We require the biaxial strain in the (001) plane that brings the strain normal to the plane of SiGeSn2O8 (Pm) to 2.40 % (tolerance 0.30 %). Runs were made with VASP at the PBEsol level. Calculations can only be run at the following settings: -3, -1.5, +1.5 and +3 %.

The first run, at -1.5 %, gives 1.72 %.

The result stands too low, and a crystal that is stretched in a plane usually gets thinner across it. On that basis -3 % is chosen next and gives 3.42 %.

No available setting is acceptable. The results for -3 % and -1.5 %, adjacent in the range, lie either side of the target of 2.40 % but both outside tolerance. -1.5 % gives the nearer value, 1.72 %, and linear interpolation suggests about -2.1 %.